## Finding the biaxial strain in its plane that gives TiTaTe2S2 (single layer) a chosen work function

For TiTaTe2S2 (single layer), I searched for the biaxial strain in its plane that gives a work function of 4.785 eV within 0.008 eV, using calculations with PBEsol in VASP 6.6.1. I could only run the calculations at -2, -1, 0, +1 and +2 %.

At 0 %, where I began, the value came out as 4.709 eV.

Since the result was too low and a single run did not show the direction, I ran a second calculation at −1 %, which gave 4.668 eV.

A linear estimate from the last two runs put the target at about +1.9 %. I could not use that value exactly, so I ran +2 % instead and obtained 4.787 eV.

Since this lies within the tolerance, I took it as the final result and stopped.

The table below lists all of my runs in the order I made them.

| strain (%) | work function (eV) |
|---|---|
| 0 | 4.709 |
| −1 | 4.668 |
| 2 | 4.787 |